Among 11 crystals that contain gallium, we seek one whose minimum direct gap is 0.83 eV, to within 0.02 eV. Runs in FLEUR MaX-R8.1 with LDA give the minimum direct gap candidate by candidate. All structures were relaxed with r2SCAN+D3(BJ) before these calculations.

For every candidate, the mean atomic mass is known in advance:

```
candidate  structure  mean atomic mass (u)
GaBPN          P-6m2                 31.38
GaInSeS       P6_3mc                 73.89
GaSe        P6_3/mmc                 74.35
GaTe             R3m                 98.66
GaInSeS          R3m                 73.89
GaSe             R3m                 74.35
Ga2TeSe          R3m                 86.50
GaInSe2          R3m                 85.62
Ga2TeSe       P6_3mc                 86.50
Ga8Se5S3        P3m1                 65.55
GaInS2        P6_3mc                 62.17
```

In crystals that contain gallium, a higher mean atomic mass usually comes with a smaller minimum direct gap, according to earlier results. The search relies on this.

For Ga2TeSe (R3m), the first candidate, the calculation gives 0.39 eV.

The value is too low. Next comes GaInS2, with a lower mean atomic mass of 62.17 u, and it gives 0.82 eV.

That is within the tolerance, so this crystal is the one sought. The search stops here.